At what biaxial strain in the (001) plane does BeTe (zinc blende) reach a density of 5.238 g/cm³, within 0.010 g/cm³? I addressed this with a series of PBEsol calculations in VASP. Calculations can be carried out only at the following settings: -1.6, -0.8, 0, +0.8 and +1.6 %.

I began at 0 % and obtained 5.134 g/cm³. It is known that stretching a crystal usually lowers its density. As my value so far was too low, I moved to -0.8 %, where the calculation gave 5.184 g/cm³. The last two runs, joined by a straight line, point to about -1.66 %. At -1.6 %, the closest available setting, I obtained 5.235 g/cm³. With this value inside the tolerance, I stopped the search after three runs in total.

All runs described above are collected below in the order in which they were made.

\begin{tabular}{lr}
\hline
strain (\%) & density (g/cm³) \\
\hline
0 & 5.134 \\
-0.8 & 5.184 \\
-1.6 & 5.235 \\
\hline
\end{tabular}